# Solution sheet: pressure and the lattice parameter a of BaO (rock salt)

The target is a lattice parameter a of 5.4142 Å for BaO (rock salt), within 0.0080 Å. The setting to vary is the pressure. Each run uses PET-OMAD-S+D3(BJ) in UPET 0.3.1. The choice of setting is limited to 0, 2, 4 and 8 GPa.

First run: 0 GPa. Result: 5.4584 Å. At this point the value is too high. The next setting follows from a known fact: pressure usually shortens the lattice parameters. So we take 2 GPa. This gives 5.4128 Å. This is within the tolerance. The search ends. By interpolation, the exact value of 5.4142 Å lies at about 1.94 GPa.